We searched 11 point defects in crystals that contain selenium for a change in volume per atom of 0.5 % (tolerance 0.1 %), calculating one candidate after another with PBE+D3(BJ) in the unnamed plane-wave code. The table gives the distance to the site's neighbours of each candidate, taken from earlier calculations.

\begin{tabular}{lrrr}
\hline
candidate & crystal structure & defect & mean distance to neighbours (Å) \\
\hline
PtSnSe3S & P3m1 & Sb-doped, cell of 24 atoms & 2.658 \\
Sn2Se3S & P3m1 & 5.56\% Bi & 2.843 \\
NbMoSe2S2 & P-6m2 & 5.56\% Bi & 2.853 \\
NbSn2Se2S4 & P3m1 & Bi-doped, cell of 36 atoms & 3.046 \\
GaIn3Se4 & P3m1 & P-doped, cell of 32 atoms & 2.503 \\
ZrSn2SeS5 & P3m1 & 2.86\% As & 2.676 \\
Nb2SeS3 & P3m1 & 8.33\% Ta & 2.523 \\
ReWMo2Se8 & Imm2 & 6.25\% P & 2.428 \\
ScSbTeSe2 & R3m & S-doped, cell of 35 atoms & 2.493 \\
TaWSe2S2 & P3m1 & 12.5\% As & 2.663 \\
HfTaTeSe3 & Pm & 12.5\% Y & 2.777 \\
\hline
\end{tabular}

Going by earlier results for point defects in crystals that contain selenium, candidates with a larger distance to the site's neighbours should mostly have a larger change in volume per atom, so the choice is made on that basis.

The first candidate is Nb2SeS3 with 8.33% Ta, with a change in volume per atom of -0.1 %. Below the target, hence a larger distance to the site's neighbours: Sb-doped PtSnSe3S, with 2.658 Å, gives -0.6 %. With Sb-doped PtSnSe3S the result drifted away from the target, against expectation from the distance to the site's neighbours. So the distance to the site's neighbours is not all that counts, and we went on. Since the value falls short, we chose Sn2Se3S with 5.56% Bi, with a larger distance to the site's neighbours of 2.843 Å, and obtained 0.5 %. That identifies the crystal sought, and no further candidates are needed.